The aim is to find the biaxial strain in the (001) plane at which WMo6 (Fmmm) has a mean nearest-neighbour distance of 2.7178 Å, within 0.0006 Å. The mean nearest-neighbour distance is calculated with r2SCAN+rVV10 in VASP. Calculations are available only at 0, +0.75, +1.5 and +2.25 %.

A first calculation at +0.75 % gives 2.7228 Å.

This lies above the target, and the direction is not yet known. The second run, at +1.5 %, gives 2.7180 Å. The result lies within the tolerance, so the search stops here.